We look for a crystal among 10 crystals of space group Cmcm with a volume per atom of 15.7 Å³. A result within 0.4 Å³ counts. Each candidate is calculated on its own with OFR2 in VASP 6.6.1. The mean atomic mass of each candidate is already known. It is listed below.

| candidate | mean atomic mass (u) |
|---|---|
| MoB | 53.38 |
| Al3SbAs2 | 58.76 |
| InSb | 118.29 |
| Ti2V | 48.89 |
| Al3Sb2As | 66.56 |
| SrO2 | 39.87 |
| Ti2W | 93.19 |
| Ti2Ta | 92.23 |
| Ti2Nb | 62.88 |
| HfPb2 | 197.63 |

The choice was guided by earlier results for crystals of space group Cmcm. In that group, those with a higher mean atomic mass mostly have a larger volume per atom.

The first candidate is Ti2Ta. Its volume per atom comes out as 17.3 Å³. This is too high. So we pick a crystal with a lower mean atomic mass: Al3Sb2As, with 66.56 u. It gives 21.4 Å³. Al3Sb2As did not behave as expected. Its result is further from the target. This shows that mean atomic mass is not the only factor. We keep searching. Since the result is too high, we look for a lower mean atomic mass. Ti2V has 48.89 u. Its result is 15.6 Å³. This is within the tolerance. So this crystal is the one, found after three runs.